Target: a band gap of 1.192 eV, within 0.050 eV, among 8 crystals that contain tellurium. Candidates are computed one by one using MS2 in VASP 6.6.1. These calculations use structures relaxed with PBEsol.

Listed below is the mean atomic mass of each candidate, already known:

| candidate | mean atomic mass (u) |
|---|---|
| Cu2SnPbTe4 (I-4) | 120.43 |
| LiSbTe2 (R-3m) | 95.97 |
| LaTe2 (Pma2) | 131.37 |
| K2YTe2F (Cmmm) | 73.55 |
| Na2YTe2F (Cmmm) | 68.18 |
| Li2YTe2F (Cmmm) | 62.83 |
| GeSb2Te3Se (Imm2) | 111.13 |
| Rb2YTe2F (Cmmm) | 89.01 |

Among crystals that contain tellurium, a higher mean atomic mass has mostly gone with a smaller band gap in earlier results. The choice follows this.

The search begins with LaTe2, at 0.000 eV. Since the value is too low, we pick Na2YTe2F with its lower mean atomic mass (68.18 u) and obtain 1.185 eV. The result is within tolerance, so this is the crystal sought, and the search ends after two runs.